Problem: which of 10 crystals that contain gallium has a band gap of 2.31 eV within 0.07 eV? The band gap is calculated one candidate at a time with PBE+D3 in SIESTA 5.4.2. The volume per atom of each candidate is known from earlier calculations and is listed below.

```json
[
  {"candidate": "GaIn2As3", "structure": "I-4m2", "volume per atom (Å³)": 27.45},
  {"candidate": "Ga5As3P2", "structure": "R3m", "volume per atom (Å³)": 22.49},
  {"candidate": "AlGa3P4", "structure": "P3m1", "volume per atom (Å³)": 20.89},
  {"candidate": "Ga3InSb4", "structure": "Amm2", "volume per atom (Å³)": 31.27},
  {"candidate": "GaSe", "structure": "P6_3mc", "volume per atom (Å³)": 25.79},
  {"candidate": "Ga3AlN4", "structure": "Pm", "volume per atom (Å³)": 11.41},
  {"candidate": "Ga2SbAs", "structure": "P-4m2", "volume per atom (Å³)": 26.82},
  {"candidate": "Li3AlGa2O6", "structure": "C2/m", "volume per atom (Å³)": 8.24},
  {"candidate": "AlGa4Sb5", "structure": "I-4", "volume per atom (Å³)": 29.80},
  {"candidate": "GaN", "structure": "wurtzite", "volume per atom (Å³)": 11.70}
]
```

Rule from earlier results, limited to crystals that contain gallium: a larger volume per atom mostly goes with a smaller band gap. This rule guides the choice.

Run 1: GaSe, 0.67 eV.

Too low. Next: Ga3AlN4, with a smaller volume per atom (11.41 Å³). Result: 2.34 eV.

With this result the crystal matches the target of 2.31 eV within the tolerance, and the search stops.